## Target electron affinity in sheets that contain selenium

Among 13 sheets that contain selenium, one with an electron affinity of 3.725 eV, within 0.080 eV, is sought. The electron affinity is obtained with LDA in VASP 6.6.1, one candidate per run. The crystal structures were relaxed with PBEsol before these calculations.

The table lists the band gap of each candidate, taken from earlier calculations.

```
candidate    band gap (eV)
TaNbSe2S2I4           1.32
Zr3HfSe6S2            0.32
GeSn2Se4S2            0.43
BiSbTe2Se             0.62
WTeSe                 1.41
BiAsTe2Se             0.42
Sn2TeSe               0.50
WSeS                  1.70
GaIn2Se3              1.66
HfSn3Se6S2            0.19
Ge3Sn3Se8S4           0.26
ScBiTe2Se             0.65
GaSe                  1.76
```

The candidates are sheets that contain selenium. For such sheets that contain selenium, earlier results link a larger band gap with a smaller electron affinity in most cases. The choice relies on this link.

The first candidate is TaNbSe2S2I4, with an electron affinity of 3.948 eV.

To bring the value down, WTeSe is calculated next, with a larger band gap of 1.41 eV. It yields 3.670 eV.

The result matches the target of 3.725 eV within the tolerance, so this crystal is the one sought.